The biaxial strain in the (0001) plane at which the mean nearest-neighbour distance of WC (WC type) reaches 2.209 Å, within 0.001 Å, is sought here by calculations with PBE in VASP. The settings considered here are restricted to -3, -2, -1 and 0 %.

At -2 %, a value of 2.191 Å is obtained. It is known that stretching a crystal usually moves its atoms apart. With the current value too low, the calculation was therefore repeated at 0 %, which yielded 2.209 Å. The target of 2.209 Å is thus reached at 0 %, with 2.209 Å.